At which biaxial strain in the (001) plane does the minimum direct gap of KAu3S2 (C2/m) reach 1.091 eV, within 0.010 eV? To answer this I ran calculations with PBE+D3 in CP2K 2026.2. All structures had first been relaxed with PBE, and the calculations were made on those. As it stands, we can compute results at -2.25, -1.5, -0.75 and 0 % and at no other settings.

The first run, at −0.75 %, gave 1.289 eV.

The result is too high, but a single run cannot indicate the direction. A second run at −2.25 % gave 1.097 eV.

With this result the target is met within the tolerance, after two runs.